Screening crystals that contain selenium by mean nearest-neighbour distance

Goal: a mean nearest-neighbour distance of 2.591 Å, within 0.010 Å, among 11 crystals that contain selenium. Candidates are calculated singly with PBE+D3 in SIESTA. Known values of the mean atomic mass for the candidates are listed here.

| candidate | mean atomic mass (u) |
|---|---|
| Hg6PbSe7 (R3m) | 140.3 |
| Hg8Te2Se3S3 (P3m1) | 137.1 |
| GeSe2 (Ibam) | 76.9 |
| Al8Te3Se3S2 (Pm) | 56.2 |
| Hg4Te3Se (P-43m) | 158.0 |
| MgSe (wurtzite) | 51.6 |
| Hg2SeS (R3m) | 128.1 |
| Zn5Te4Se (R3m) | 91.6 |
| Hg4TeSeS2 (P3m1) | 134.1 |
| Ga2In2Se3S (Cm) | 79.8 |
| Sb4SeS3I4 (Pm) | 97.5 |

Guide for the search: in earlier results for crystals that contain selenium, a higher mean atomic mass mostly came with a larger mean nearest-neighbour distance.

For the first candidate, Hg4TeSeS2, the result is 2.640 Å.

The result is too high. With a lower mean atomic mass of 128.1 u, Hg2SeS is next and gives 2.589 Å.

This crystal is the one sought, and the search ends.